# Matching a target formation energy within a set of crystals of space group Imm2

For 11 crystals of space group Imm2, the formation energy is computed candidate by candidate with SevenNet-0 in SevenNet 0.13.0 until one reaches −1.482 eV/atom within 0.100 eV/atom.

Earlier calculations give the volume per atom of each candidate:

```
candidate,volume per atom (Å³)
Nb2CN,11.5
Al2Ga3Sb4As,28.7
FeCoPt,12.9
Si3Ge5Sn2,24.6
AlGa4N5,11.5
Cu2GeTe3,27.5
Ti2NbSnO8,11.6
ZrTiNbN3,11.0
CaTi2PbO6,12.1
NaLi2Lu3Rh3Sb3,18.4
SrCaTi2O6,11.9
```

For crystals of space group Imm2, a higher formation energy is mostly found together with a larger volume per atom, according to earlier results. Candidates are chosen accordingly.

Starting with Si3Ge5Sn2, the formation energy is 0.027 eV/atom.

Since the result is too high, the next candidate has a smaller volume per atom. NaLi2Lu3Rh3Sb3, with 18.4 Å³, gives −0.671 eV/atom.

The last two points, taken as linear, give a volume per atom of about 11.2 Å³ for the target. The nearest remaining candidate, ZrTiNbN3 with 11.0 Å³, gives −1.476 eV/atom.

This crystal is therefore identified as the one sought, and no further candidates are examined.